This section determines the biaxial strain in the (100) plane that brings the mean nearest-neighbour distance of Ti5Mo2C3N4 (Imm2) to 2.1221 Å, to within 0.0030 Å, using PBEsol as implemented in VASP. Calculations are available only at the settings -3, -1.5, 0, +1.5 and +3 %.

A first calculation at 0 % gives a value of 2.1071 Å.

At this stage the value was too low. It is known that stretching a crystal usually moves its atoms apart. The search therefore turned to +3 %, and the result was 2.1207 Å.

This is close enough to the target of 2.1221 Å, and the search stops.